Which of 9 crystals of space group R-3m that contain oxygen has a density of 5.214 g/cm³, within 0.100 g/cm³? To find out, the density is calculated for one candidate at a time with SevenNet-l3i5+D3(BJ) in SevenNet. For each candidate, the mean atomic mass is known in advance, as shown in the following table.

| candidate | mean atomic mass (u) |
|---|---|
| Mg2AlGa3O8 | 29.48 |
| Y4Hf3TiO14 | 52.86 |
| Y4HfTi3O14 | 40.99 |
| Tl2O | 141.59 |
| InCuO2 | 52.59 |
| LiBiO2 | 61.98 |
| MgZnO2 | 30.42 |
| Zn2AlIn3O8 | 45.01 |
| SrZn3O4 | 43.47 |

The choice of candidates is guided by what earlier results show for crystals of space group R-3m that contain oxygen, namely that those with a higher mean atomic mass mostly have a higher density.

We start with Y4HfTi3O14, for which the calculation gives 5.622 g/cm³. Being above the target, the result points toward a lower mean atomic mass, so we calculate MgZnO2 (30.42 u) and find 5.238 g/cm³. This crystal is therefore the one the search was looking for.